The task: find the biaxial strain in the (0001) plane at which TaNb2CN2 (P-6m2) has a mean nearest-neighbour distance of 2.2560 Å, within 0.0020 Å. We use PBEsol in Quantum ESPRESSO for each run. Only a fixed set of settings can be run: 0, +1.5, +3 and +4.5 %.

At 0 %, the first run gives 2.2101 Å. The last value was too low. Since stretching a crystal usually moves its atoms apart, the right move is toward +1.5 %. The result there is 2.2252 Å. The linear estimate from the last two runs is about +4.6 %. The nearest setting is +4.5 %. There we get 2.2561 Å. Good, that is within the tolerance. No more runs are needed.